The target is an extinction coefficient at 193 nm of 1.973 ± 0.100 for MgO (rock salt). The share of O replaced by Se is varied and each setting is evaluated with r2SCAN in VASP. Calculations are available only at the following settings: 0, 25, 75 and 100 %.

Starting at 100 %, the calculation returns 2.335.

An extreme setting was tried first. Its result was too high, which leaves only the settings on one side of it. Of these, 25 % is run next and gives 0.724.

Taking the last two results as linear gives about 83 % for the target. The nearest available setting is 75 %, with 1.976.

With this result inside the tolerance, the search concludes after three runs.